At which share of P replaced by As does CdGeP2 (R3m) have a mean nearest-neighbour distance of 2.4725 Å, within 0.0050 Å? Calculations with PBEsol in GPAW provide the answer. We cannot choose the setting freely, because runs are possible only at 0, 37.5, 50, 87.5 and 100 %.

Our first run is at 37.5 %. It gives 2.3915 Å. The result is too low, but from one point we cannot yet see the direction. A second run at 0 % gives 2.3652 Å.

The last step went the wrong way, so the next run is at 50 %, on the other side. It gives 2.4087 Å. The direction is right, but the target has not been reached. The next run, at 100 %, yields 2.4734 Å. With this value inside the tolerance, the search is complete after four runs.